The question is which of 13 crystals with the rock-salt structure reaches a lattice parameter a of 5.145 Å, with a tolerance of 0.040 Å. Candidates are calculated individually with PBEsol+D3 in GPAW 26.7.0.

Known values of mean atomic mass for all candidates are listed here.

| candidate | mean atomic mass (u) |
|---|---|
| InTe | 121.21 |
| GaP | 50.35 |
| BP | 20.89 |
| AgCl | 71.66 |
| MgS | 28.18 |
| GaAs | 72.32 |
| InN | 64.41 |
| BeSe | 43.99 |
| GaS | 50.89 |
| KF | 29.05 |
| AlAs | 50.95 |
| InAs | 94.87 |
| InP | 72.90 |

In earlier results for crystals with the rock-salt structure, the mean atomic mass and the lattice parameter a mostly rise together: a higher mean atomic mass comes with a larger lattice parameter a. This is used to select candidates.

The first calculation, for AgCl, yields a lattice parameter a of 5.394 Å. The value exceeds the target, so the search moves to a lower mean atomic mass. AlAs, at 50.95 u, gives 5.224 Å. Fitting a straight line to the last two points gives a target mean atomic mass near 41.33 u. BeSe, with 43.99 u, is the nearest candidate left and gives 4.845 Å. Joining the two most recent results by a straight line indicates a mean atomic mass of about 49.50 u. Among those left, GaP (50.35 u) lies nearest and gives 5.085 Å. On a linear estimate, the target corresponds to a mean atomic mass of about 51.94 u. Among the candidates not yet tried, GaS is closest with 50.89 u. Its result is 5.152 Å. The result matches the target of 5.145 Å within the tolerance, so this crystal is the one sought.